At which biaxial strain in the (111) plane does the in-plane stress of GaIn4CuS8 (F-43m) reach −1.50 GPa, within 0.30 GPa? Calculations with PET-OMAD-S in UPET are used to find out. For this, the options are -2, -1, +1 and +2 %, with nothing outside that list.

The first run, at +2 %, gives 2.61 GPa. So far the result is too high, and more stretching needs more tensile stress. That points to +1 %, and the run there gives 1.35 GPa.

Drawing a straight line through the last two results puts the target near −1.3 %. We run the nearest available setting, −1 %, and get −1.45 GPa. That is within tolerance of the target, so the search stops here after three runs.